# Search over thickness of a film with (010) faces for a target mean nearest-neighbour distance in Mg4TeSe3 (Cm)

At which thickness of a film with (010) faces does Mg4TeSe3 (Cm) reach a mean nearest-neighbour distance of 2.547 Å, to within 0.001 Å? This is settled by SevenNet-l3i5+D3(BJ) calculations run in SevenNet. Available settings for the runs: 4.3, 6.4, 8.6 and 10.7 Å, and no others.

Run 1, at 6.4 Å, comes out at 2.544 Å. Below target so far. To find out which way to go, the next run is at 10.7 Å and gives 2.555 Å. Since the results at 6.4 Å and 10.7 Å bracket the target, 8.6 Å is tried next and gives 2.547 Å. This meets the tolerance. Search finished.

Below is the full list of runs, kept in the order in which they were done.

| thickness (Å) | mean nearest-neighbour distance (Å) |
|---|---|
| 6.4 | 2.544 |
| 10.7 | 2.555 |
| 8.6 | 2.547 |